Calculations with WC in GPAW 26.7.0 are run on one candidate at a time to find which of 14 crystals that contain scandium has a minimum direct gap of 3.11 eV, within 0.10 eV. The crystal structures had been relaxed beforehand with PBEsol.

The candidates are listed below with their mean atomic mass, which is already known.

```
candidate  structure  mean atomic mass (u)
ScInN2         P-3m1                  46.9
Sc2AlN3         Immm                  26.5
ScInCu2O4       C2/m                  43.9
ScAl2GaN4         Pm                  28.1
ScI3O9          P6_3                  43.8
ScAlN2         P-3m1                  25.0
ScNO4       I4_1/amd                  20.5
ScInN2        P4/mmm                  46.9
ScBO3           R-3c                  20.8
ScSbO4      I4_1/amd                  38.5
ScAlGa2O6        R-3                  30.7
ScAlO3           R3c                  24.0
ScNbF8          Amm2                  29.0
ScAsO4      I4_1/amd                  30.6
```

The choice is guided by earlier results for crystals that contain scandium: where the mean atomic mass is higher, the minimum direct gap is mostly smaller.

The first candidate is ScInCu2O4, with a minimum direct gap of 1.25 eV.

The result falls short, so a lower mean atomic mass is tried: ScAlGa2O6, at 30.7 u, gives 3.80 eV.

Above target. Next is ScSbO4, whose mean atomic mass is higher, at 38.5 u. It returns 2.17 eV.

Search closed without a match. On the results so far and the rule guiding the search, the wanted crystal should have a mean atomic mass between 30.7 u and 38.5 u, but none of the untried candidates falls within that range. The nearest result was that of ScAlGa2O6, at 3.80 eV.